**Which of the crystals of space group R-3m has the wanted longitudinal speed of sound**

The task is to find, among 12 crystals of space group R-3m, one whose longitudinal speed of sound is 2.67 km/s to within 0.20 km/s. Each candidate is calculated separately with PBEsol in CP2K. The following table gives the known mean atomic mass for each candidate.

```json
[
  {"candidate": "Ca3La3Cd2", "mean atomic mass (u)": 95.2},
  {"candidate": "AuSn", "mean atomic mass (u)": 157.8},
  {"candidate": "ScTlSe2", "mean atomic mass (u)": 101.8},
  {"candidate": "LaTlSe2", "mean atomic mass (u)": 125.3},
  {"candidate": "Ca3La3CdPb", "mean atomic mass (u)": 107.1},
  {"candidate": "CaPbCl4", "mean atomic mass (u)": 64.8},
  {"candidate": "YTlSe2", "mean atomic mass (u)": 112.8},
  {"candidate": "KCoO2", "mean atomic mass (u)": 32.5},
  {"candidate": "K2SrC2O6", "mean atomic mass (u)": 26.0},
  {"candidate": "ScInN2", "mean atomic mass (u)": 46.9},
  {"candidate": "YInN2", "mean atomic mass (u)": 57.9},
  {"candidate": "KYS2", "mean atomic mass (u)": 48.0}
]
```

For crystals of space group R-3m, earlier results show that mean atomic mass and longitudinal speed of sound mostly move in opposite directions: a higher mean atomic mass usually means a lower longitudinal speed of sound. The choice follows from this.

We begin with ScTlSe2. Its longitudinal speed of sound comes out as 3.62 km/s. This is too high, so the next candidate should have a higher mean atomic mass: LaTlSe2, with 125.3 u. It gives 3.22 km/s. The linear estimate from the last two results is a mean atomic mass of about 157.6 u. Of the crystals left, AuSn, at 157.8 u, is nearest, and it gives 2.79 km/s. The search is therefore complete after three runs, and this crystal is the answer.